The volume per atom of TaBrN (P-3m1) should reach 17.7 Å³, within 0.1 Å³. The biaxial strain in the (0001) plane needed for this is found by PBE+D3(BJ) calculations in VASP. Calculations are available only at 0, +1.5, +3 and +4.5 %.

The run at 0 % comes first and gives 17.3 Å³. As the value is too low and stretching a crystal usually gives it more volume, the next run uses +1.5 %. The result is 17.7 Å³. At +1.5 %, with 17.7 Å³, the target is met. In total, two runs were needed.